**The band gap of WS2 (P6_3/mmc) as a function of number of layers**

Problem: determine the number of layers that gives WS2 (P6_3/mmc) a band gap of 1.10 eV ± 0.04 eV. Method: rev-vdW-DF2, as run in VASP 6.6.1. Only the settings 1, 2, 3 and 5 layers can be computed.

We begin at 3 layers, which yields 1.21 eV.

The value is above the target. Since a single point gives no direction, a second run follows at 5 layers. It gives 1.09 eV.

The target is reached within the tolerance after two runs, and the search ends here.